### Reaching a target minimum direct gap in MgSO4 (Cmcm) by adjusting the biaxial strain in the (001) plane

The question is at which biaxial strain in the (001) plane the minimum direct gap of MgSO4 (Cmcm) reaches 6.790 eV, within 0.005 eV. Calculations with LAK in VASP 6.6.1 are used to answer it. The crystal structures were relaxed beforehand with r2SCAN. The accessible settings are limited to -1.5, -1, -0.5 and 0 %.

The search begins at -1.5 %, which yields 6.884 eV. The first run used an extreme setting, and its value was too high. Only settings on one side therefore remain. The next run uses -1 %. It gives 6.859 eV.

Drawing a straight line through the two latest points places the target near +0.38 %. The run is made at 0 %, the nearest available setting, and gives 6.792 eV. This meets the target of 6.790 eV within the tolerance. Three runs were needed in total.